Which share of Ni replaced by Li gives MgInNi2 (I4/mmm) a lattice parameter c of 6.624 Å? A deviation of up to 0.020 Å is accepted. The lattice parameter c is calculated with PBEsol in SIESTA 5.4.2. Only 0, 25, 50, 75 and 100 % are open to calculation.

Start at 75 %. This gives 6.587 Å. The value is too low. One run cannot tell the direction. We try 25 % next and get 6.198 Å. The result moved away from the target, so we reverse and try 100 %. This gives 6.631 Å. Close enough to the target of 6.624 Å. The search ends after three runs. For exactly 6.624 Å, interpolation suggests about 96.0 %.